## Which of the crystals that contain phosphorus has the wanted density

Question: which of 11 crystals that contain phosphorus has a density of 3.4 g/cm³, within 0.1 g/cm³? The density is calculated with PET-OMAD-S in UPET, one candidate at a time. For every candidate, the mean atomic mass is already known. It is listed below.

```
candidate,structure,mean atomic mass (u)
Ca2PN3,Cmce,26
CaGa2P2,P6_3/mmc,48
InB5P6,Cm,30
Cd3AsP,Pmm2,89
Al2Ga4As3P3,P3m1,54
AlIn3AsP3,Aem2,67
La2PS,P4/mmm,85
In6AsP5,Pm,77
Ta3As2P,Cmcm,121
Ga3As2P,P3m1,65
CdSnAsP,I2_12_12_1,84
```

In earlier data on crystals that contain phosphorus, candidates whose mean atomic mass is higher mostly also have a density that is higher. The next pick relies on this.

The search starts with La2PS. The result is 5.5 g/cm³.

Too high. Next is a crystal with a lower mean atomic mass, Ga3As2P at 65 u. Result: 4.9 g/cm³.

This is too high. The next candidate is CaGa2P2, whose mean atomic mass is lower, at 48 u. It gives 3.9 g/cm³.

A straight line through the last two points meets the target near a mean atomic mass of 40 u. Among those left, InB5P6 is nearest with 30 u. Its result is 3.7 g/cm³.

Above the target. A lower mean atomic mass is needed, so Ca2PN3 comes next, with 26 u. Its result is 3.4 g/cm³.

This is the one that was looked for, with the target of 3.4 g/cm³ met.